This search sought the strain along [001] under uniaxial stress giving Si3Ge8Sn3 (Cm) a volume per atom of 25.307 Å³, within 0.010 Å³. All runs used GFN1-xTB with tblite. Runs were possible only at 0, +0.75, +1.5 and +2.25 %.

A first calculation at 0 % returned 25.231 Å³. The value so far was too low. Since stretching a crystal usually gives it more volume, the next run used +1.5 %, which gave 25.338 Å³. The last two results, joined by a straight line, pointed to about +1.07 %. The nearest setting was +0.75 %, which gave 25.287 Å³. No setting met the tolerance. The target of 25.307 Å³ lay between the results for +0.75 % and +1.5 %, two neighbouring settings, but neither result came within the tolerance. The closest was +0.75 %, at 25.287 Å³. A linear interpolation between the two results reached the target at about +1.04 %.